Screening crystals with the wurtzite structure for a target minimum optical phonon frequency

To find which of 10 crystals with the wurtzite structure reaches a minimum optical phonon frequency of 190.6 cm⁻¹ (within 6.0 cm⁻¹), candidates were run one by one with GFN1-xTB in tblite. Listed below is the mean atomic mass of each candidate, known in advance.

| candidate | mean atomic mass (u) |
|---|---|
| InP | 72.9 |
| BAs | 42.9 |
| CuCl | 49.5 |
| AlAs | 51.0 |
| SiGe | 50.4 |
| BN | 12.4 |
| GaAs | 72.3 |
| GeSn | 95.7 |
| BP | 20.9 |
| AgCl | 71.7 |

Within crystals with the wurtzite structure, the mean atomic mass and the minimum optical phonon frequency have tended to move in opposite directions: those with a higher mean atomic mass mostly have a lower minimum optical phonon frequency. This informs the choice. Starting with BAs gives a minimum optical phonon frequency of 127.9 cm⁻¹. Since the result falls short, BP is chosen for its lower mean atomic mass of 20.9 u. Result: 191.6 cm⁻¹. That matches the target of 190.6 cm⁻¹, and the search ends after two runs.